Our task concerns ZrTi2SnS8 (single layer). We look for the biaxial strain in its plane at which its ionisation energy is 6.33 eV, within 0.02 eV. The calculations use PW91 and run in GPAW 26.7.0. Before these calculations, the structures were relaxed. The method used for that step was PBEsol. Only the following settings can be chosen for a run: 0, +1, +2 and +4 %.

Our starting point is 0 %. There the calculation gives 6.17 eV. A result that is too low at the outermost setting leaves only one direction open. The subsequent run therefore used +2 %, for which the value was 6.34 eV.

That is what we wanted. The target of 6.33 eV is reached within the tolerance, and the search ends after two runs. If we interpolate between the runs, we can go one step further. Exactly 6.33 eV would be reached near +1.88 %.